Target: a mean nearest-neighbour distance of 3.0372 Å for MgAl (R-3m), within 0.0050 Å, set by share of Al replaced by In. Runs use PBEsol in the unnamed plane-wave code. The accessible settings are limited to 0, 25, 50, 75 and 100 %.

At 75 %, the first result is 3.0481 Å.

The result exceeds the target, and one run cannot show the way, so a run at 50 % follows. It yields 3.0218 Å. The search ends without a match. Settings 50 % and 75 % are neighbours whose results bracket 3.0372 Å, yet both fall outside the tolerance. Closest is 75 %, at 3.0481 Å, and a straight line between the two results meets the target near 65 %.